## Selecting one of the crystals of two elements by its density

Which of 14 crystals of two elements has a density of 6.1 g/cm³, within 0.5 g/cm³? The density is calculated for one candidate at a time with PBE in the unnamed code. For each candidate, the mean atomic mass is already known:

```
candidate	mean atomic mass (u)
Zn2Au (I4/mmm)	109
TaSi3 (F-43m)	66
AlO2 (P6/mmm)	20
Al4Ir (P6_3/mmc)	60
LiF3 (Im-3m)	16
Hf3C (Cu3Au type)	137
HfF5 (Cmmm)	46
KF (Cm)	29
K4Br3 (Cmmm)	57
HfCl5 (R-3m)	59
Al6O (P3m1)	25
PdRe2 (fluorite)	160
GdRe3 (Cu3Au type)	179
Ga2S (P6/mmm)	57
```

The choice is guided by a trend seen in earlier results for crystals of two elements: those with a higher mean atomic mass mostly show a higher density.

The search starts with LiF3, whose density comes out as 2.5 g/cm³. Since the value is too low, the search turns to a higher mean atomic mass, choosing K4Br3 (57 u). It gives 1.7 g/cm³. The result for K4Br3 moved away from the target, against the rule of thumb, so the mean atomic mass is not all that counts. The search continues. To bring the value up, a crystal with a higher mean atomic mass is chosen: Zn2Au, at 109 u. It gives 11.4 g/cm³. By a linear estimate from the last two results, the target lies near a mean atomic mass of 81 u. The closest remaining candidate is TaSi3 (66 u), which gives 6.0 g/cm³. With this result the target is met, and the search among the crystals is complete.